Goal: find, among 9 crystals of three elements, a crystal whose density is within 0.30 g/cm³ of 2.01 g/cm³. The density of each candidate is calculated separately with vdW-DF2 in SIESTA. Already available is the mean atomic mass of every candidate, as shown below.

```
candidate                 mean atomic mass (u)
B2PN (P-6m2)                             16.65
CaClF (P4/nmm)                           31.51
Cd2SeS (R3m)                             83.96
BaClF (P4/nmm)                           63.93
ZrTaC2 (R-3m)                            74.05
ScAlO3 (R3m)                             23.99
KTaO3 (cubic perovskite)                 53.61
CaWS4 (I4_1/a)                           58.69
HfTaC2 (R-3m)                            95.87
```

Among crystals of three elements, a higher mean atomic mass has mostly gone with a higher density in earlier results, and the search uses this as a guide.

1. Candidate 1, CaWS4, yields 3.72 g/cm³.
2. The result exceeds the target. Moving to a lower mean atomic mass, we take KTaO3 (53.61 u), which gives 6.59 g/cm³.
3. Against expectation, KTaO3 moves the result away from the target. The mean atomic mass is therefore not the only factor, and further candidates follow. To bring the value down, B2PN is chosen for its lower mean atomic mass of 16.65 u. It yields 1.98 g/cm³.

The search therefore ends: this is the crystal sought.